Using PET-MAD-S 1.6 in UPET 0.3.1, I calculate the density of one candidate at a time, looking among 10 crystals that contain iridium for a value of 8.0 g/cm³ within 0.3 g/cm³. Below, I list the known mean atomic mass of every candidate.

\begin{tabular}{lrr}
\hline
candidate & structure & mean atomic mass (u) \\
\hline
Ta2Co3IrRu2 & C2/m & 117 \\
PtIrSi2 & Pmn2\_1 & 111 \\
IrS2 & rutile & 85 \\
IrSb3 & Im-3 & 139 \\
NaYAu5Ir5 & Cmm2 & 171 \\
LaIr3B2 & P6/mmm & 123 \\
Sr2Ta2GaIr4 & C2/m & 153 \\
NbPtIrRu & P4mm & 145 \\
Al7Ir & Cmmm & 48 \\
IrSi & Pnma & 110 \\
\hline
\end{tabular}

Earlier results for crystals that contain iridium show that those with a higher mean atomic mass mostly have a higher density. I use this to guide the choice.

1. My first run is for IrSi. The density is 12.7 g/cm³.
2. That is too high, so I turn to a crystal with a lower mean atomic mass: Al7Ir, at 48 u. It gives 5.3 g/cm³.
3. From a straight line through the two latest results, the target lies near a mean atomic mass of 71 u. IrS2, with 85 u, is closest and gives 8.1 g/cm³.

This crystal fits the requirement. Search complete.